The aim is to find which of 12 films that contain tellurium has a minimum direct gap of 1.233 eV, within 0.060 eV. The minimum direct gap is calculated for one candidate at a time with PBEsol in VASP. Earlier calculations give the following values of mean nearest-neighbour distance for the candidates.

| candidate | crystal structure | film | mean nearest-neighbour distance (Å) |
|---|---|---|---|
| PbTe(110) | rock salt | 11.4 Å | 3.119 |
| CdPbTeS(11-20) | R3m | 4.2 Å | 2.613 |
| LiBiTeSe(100) | Pmn2_1 | 4.5 Å | 2.751 |
| Zn3Cd2Te2S3(11-20) | R3m | 8.2 Å | 2.391 |
| BiSbTe2S(010) | Pm | 10.5 Å | 2.718 |
| ZnAlSbTe(11-20) | R3m | 4.3 Å | 2.594 |
| NaSbTeSe(11-20) | R3m | 10.6 Å | 2.799 |
| MgCd3Te2S2(11-20) | R3m | 8.7 Å | 2.566 |
| ScInTeS(11-20) | – | 7 Å, Te at the surface | 2.679 |
| Pb2TeS(110) | P4/mmm | 12.6 Å | 2.888 |
| YAgTe2(100) | P-42_1m | 13.8 Å | 2.821 |
| Te2Se(100) | C2 | 10.8 Å | 2.651 |

The choice was guided by a trend found in earlier results for films that contain tellurium: where the mean nearest-neighbour distance is larger, the minimum direct gap is mostly smaller.

The first candidate is ZnAlSbTe(11-20), with a calculated minimum direct gap of 1.887 eV.

Since the result is too high, YAgTe2(100) is chosen next for its larger mean nearest-neighbour distance of 2.821 Å. Its calculated value is 0.842 eV.

A linear estimate based on the two most recent results suggests a mean nearest-neighbour distance near 2.736 Å. Calculated next is LiBiTeSe(100), the nearest remaining at 2.751 Å, giving 1.218 eV.

As the result lies within the tolerance, the search ended with this crystal.